## Which thickness of a film with (111) faces gives Cu (fcc) the wanted mean nearest-neighbour distance

The task for Cu (fcc) is to find the thickness of a film with (111) faces that brings its mean nearest-neighbour distance to 2.5241 Å, within 0.0003 Å, using rSCAN calculations in GPAW. Only 6.3, 8.4, 10.5 and 12.6 Å are available as settings for the runs.

A first run is made at 10.5 Å and gives 2.5235 Å. The value lies below the target. Since one run cannot tell which direction helps, a second is made at 12.6 Å, with 2.5243 Å. That is within tolerance, so the search stops here.